### Search for a target mean nearest-neighbour distance among crystals of space group P4/mmm that contain copper

Among 12 crystals of space group P4/mmm that contain copper, one with a mean nearest-neighbour distance of 2.751 Å within 0.009 Å is sought. Candidates are calculated one after another using r2SCAN in GPAW. The table below lists the candidates together with their known mean atomic mass.

<table>
<tr><th>candidate</th><th>mean atomic mass (u)</th></tr>
<tr><td>KCu4Se3</td><td>66.3</td></tr>
<tr><td>Al4CuPt</td><td>61.1</td></tr>
<tr><td>Ta2CuRu</td><td>131.6</td></tr>
<tr><td>TaAl5CuMo</td><td>59.4</td></tr>
<tr><td>Al2Cu</td><td>39.2</td></tr>
<tr><td>CdCu</td><td>88.0</td></tr>
<tr><td>NbCu</td><td>78.2</td></tr>
<tr><td>CaCuO2</td><td>33.9</td></tr>
<tr><td>Al2CuRh</td><td>55.1</td></tr>
<tr><td>Ti2TaNbCu4</td><td>78.0</td></tr>
<tr><td>Ga2Cu</td><td>67.7</td></tr>
<tr><td>CoCuW2</td><td>122.5</td></tr>
</table>

Earlier results for crystals of space group P4/mmm that contain copper show that those with a higher mean atomic mass mostly have a larger mean nearest-neighbour distance. This trend guides the choice of candidates. Al2Cu is taken first and gives 2.497 Å. The value lies below the target. The search therefore moves to NbCu, with a higher mean atomic mass of 78.2 u, and obtains 2.752 Å. This crystal is therefore the one sought, and the search ends.